The question is which pressure brings the band gap of AsS (C2/c) to 1.7 eV, within 0.1 eV. It is answered by r2SCAN calculations carried out with VASP 6.6.1. Before the calculations, the structures were relaxed using rev-vdW-DF2. Runs are available at 0, 1.5, 3 and 4.5 GPa and at no intermediate or further settings.

At 4.5 GPa, the first calculation gives 1.1 eV. The first run used a setting at one end of the available range, and the result was too low. Only settings on one side are therefore left, and 1.5 GPa was run next. It gave 1.4 eV. The direction was right, but a larger step is needed. At 0 GPa, the result is 1.6 eV. At 0 GPa, the result of 1.6 eV meets the target of 1.7 eV. In total three runs were needed.

The table below records each of the runs described above in the sequence in which they were carried out.

| pressure (GPa) | band gap (eV) |
|---|---|
| 4.5 | 1.1 |
| 1.5 | 1.4 |
| 0 | 1.6 |